**Selection of crystals of four elements by longitudinal speed of sound**

Among 12 crystals of four elements, a crystal with a longitudinal speed of sound of 6.0 km/s within 0.2 km/s is sought. The longitudinal speed of sound is obtained for one candidate after another from PET-OMat-S calculations in UPET 0.3.1. The mean atomic mass of each candidate is already known and is listed below.

| candidate | mean atomic mass (u) |
|---|---|
| MgSc4NiO8 (F-43m) | 27.92 |
| Mg2Co3Ni3C2 (P-4m2) | 42.55 |
| Ti2Ta2NiRu5 (P4mm) | 102.17 |
| In3SbAsP (Imm2) | 95.35 |
| ZnFeNiAg (Pmm2) | 71.95 |
| LiMn2NiSb2 (R3m) | 69.84 |
| Mg3Zn2Se2S3 (Cm) | 45.78 |
| Al3BP2N2 (Pm) | 22.71 |
| LaFeSO2 (P4/mmm) | 51.76 |
| HfTaNb2N4 (P2/m) | 75.16 |
| Sc3AlInN5 (C2/c) | 34.67 |
| KTaSO2 (P4mm) | 56.82 |

Within crystals of four elements, earlier results show a lower longitudinal speed of sound for most of those with a higher mean atomic mass. This serves as a guide in choosing among the candidates. A first calculation, for ZnFeNiAg, gives 4.5 km/s. Since the result falls short of the target, the next candidate should have a lower mean atomic mass. This is LaFeSO2 (51.76 u), which gives 5.9 km/s. The crystal sought has thus been found after two runs.